**Target ionisation energy within a set of films with (11-20) faces**

Which of 12 films with (11-20) faces has an ionisation energy of 4.73 eV, within 0.03 eV? We calculate the ionisation energy for one candidate at a time, with PBE in GPAW. Relaxation of the structures was done earlier, with LDA.

Earlier calculations give the following band gap for the candidates:

| candidate | crystal structure | film | band gap (eV) |
|---|---|---|---|
| Al2Ga2In2SbAs5(11-20) | – | 8 Å, Sb at the surface | 1.02 |
| Al2Ga2In2As5N(11-20) | – | 8 Å, N at the surface | 1.02 |
| GaBSbAs(11-20) | R3m | 7.6 Å | 0.62 |
| AlInAsP(11-20) | R3m | 4.0 Å | 1.94 |
| LiZnSb(11-20) | P6_3mc | 4.3 Å | 0.97 |
| Ga2SbP(11-20) | – | 8 Å, Sb at the surface | 0.88 |
| LiBSe2(11-20) | P3m1 | 7.0 Å | 1.32 |
| AlGaInAs3(11-20) | – | 8 Å, As at the surface | 1.11 |
| Ga2SbAs(11-20) | – | 8 Å, As at the surface | 1.23 |
| GaBP2(11-20) | R3m | 3.5 Å | 1.59 |
| CdHgSeS(11-20) | P3m1 | 8.4 Å | 1.34 |
| GaSb(11-20) | wurtzite | 12.8 Å | 0.73 |

The choice is guided by earlier results for films with (11-20) faces: there, a larger band gap mostly means a higher ionisation energy.

Run 1, AlInAsP(11-20): 5.42 eV. The result is above the target, so the next candidate has a smaller band gap. CdHgSeS(11-20), at 1.34 eV, gives 5.67 eV. With CdHgSeS(11-20), the value moved away from the target despite the guide, so band gap does not account for everything. Further candidates follow. Since the value is too high, we pick GaBSbAs(11-20), whose band gap is smaller at 0.62 eV. The result is 4.73 eV. That matches the target of 4.73 eV, so this crystal is the one sought. The search ends after three runs.